Progress on adjusting biaxial strain in the (100) plane to bring the band gap of Ba2TaGaO6 (P4/mmm) to a target value

For Ba2TaGaO6 (P4/mmm), the task is to tune the biaxial strain in the (100) plane until the band gap is 1.574 eV, within 0.008 eV. Each setting is calculated with r2SCAN in the unnamed code. Only the settings -1.2, 0, +1.2 and +2.4 % are available for runs.

The search begins at +2.4 %, with a result of 1.722 eV. The first run already used the setting at the end of the range, and its value came out too high. Only settings on one side remain, so the next run used +1.2 %, which gave 1.665 eV. A straight line through the last two runs reaches the target at about -0.7 %. The nearest setting available is -1.2 %, and it gives 1.570 eV. This lies close enough to the target value of 1.574 eV, so no further runs are needed.